Tuning the volume per atom of Hg2TeSe (R-3m) through the pressure

The aim of this part of the work was to locate the pressure for which the volume per atom of Hg2TeSe (R-3m) equals 26.04 Å³ within a tolerance of 0.04 Å³. The calculations were carried out with PBE in VASP 6.6.1. Since runs are possible only at 0, 0.5, 1 and 1.5 GPa, the answer is restricted to these values.

The search started from 0 GPa, which gives a value of 26.73 Å³. It is known that pressure lowers the volume per atom. As the current result was too high, this pointed to 0.5 GPa as the next setting, and the run there gave 26.48 Å³. A straight line through the last two results reaches the target at about 1.38 GPa. The nearest available setting is 1.5 GPa, which gives 26.01 Å³. This is close enough to the target of 26.04 Å³ to fall within the tolerance, which ended the search.